## Shear strain between [0001] and [11-20] as a means of setting the mean nearest-neighbour distance of CoSn (P6/mmm)

The aim is to determine the shear strain between [0001] and [11-20] for which CoSn (P6/mmm) attains a mean nearest-neighbour distance of 2.5679 Å, within a tolerance of 0.0008 Å. The calculations are carried out in VASP 6.6.1 with PBEsol. Calculations are available only at the following settings: 0, +0.75, +1.5 and +2.25 %.

A first calculation at 0 % returns 2.5781 Å.

At the extreme setting used first, the value was too high. This leaves only the settings on one side to be tried. The run at +1.5 % gives 2.5676 Å. The deviation from the target is within the tolerance, and the search stops here.